Which of 13 crystals that contain zinc has a Fermi velocity of 2.525 ×10⁵ m/s, within 0.400 ×10⁵ m/s? We calculate the Fermi velocity one candidate at a time with vdW-DF-cx in SIESTA 5.4.2. For every candidate, the mean atomic mass is known in advance. Here they are:

| candidate | structure | mean atomic mass (u) |
|---|---|---|
| ZnCdTe2 | R-3m | 108.2 |
| ZnSnS2 | P4mm | 62.1 |
| ZnPd | R-3m | 85.9 |
| HgZnTe2 | R-3m | 130.3 |
| ZnSnSe2 | P4mm | 85.5 |
| ZnCuO2 | P3m1 | 40.2 |
| ZnGeN2 | P-6m2 | 41.5 |
| ZnCu | CsCl type | 64.5 |
| ZnSnN2 | P-6m2 | 53.0 |
| ZnNi | R-3m | 62.0 |
| ZnSiN2 | P-6m2 | 30.4 |
| ZnAg | R-3m | 86.6 |
| Zn2AgAu | Heusler | 108.9 |

Past results for crystals that contain zinc point the way: a higher mean atomic mass has mostly come with a higher Fermi velocity, and the choice follows from that. The search begins with ZnSnS2. Its Fermi velocity is 4.460 ×10⁵ m/s. The result is too high, so the next mean atomic mass should be lower. ZnSnN2 has 53.0 u. It gives 2.657 ×10⁵ m/s. That meets the target: ZnSnN2 gives 2.657 ×10⁵ m/s, close enough to 2.525 ×10⁵ m/s. This took two runs.